**How to tune the minimum direct gap of SiGe3 (P-4m2) through the biaxial strain in the (001) plane**

Here we search for the biaxial strain in the (001) plane that gives SiGe3 (P-4m2) a minimum direct gap of 0.79 eV, to within 0.01 eV. The calculations are done with revPBE, using ABINIT. The crystal structures used here were relaxed beforehand with a different method, PBEsol. It helps to know from the start that runs are possible only at -3, -2, -1 and 0 % and at no setting in between.

The search starts at -2 %, where the result is 0.77 eV. We are too low so far. A single run does not show which way to go, so a second run at -1 % is needed. It gives 0.74 eV.

The last two runs define a straight line, and that line reaches the target near -2.7 %. The closest setting on offer is -3 %. It gives 0.79 eV. This is within the tolerance, so we stop. In total the search needed three runs.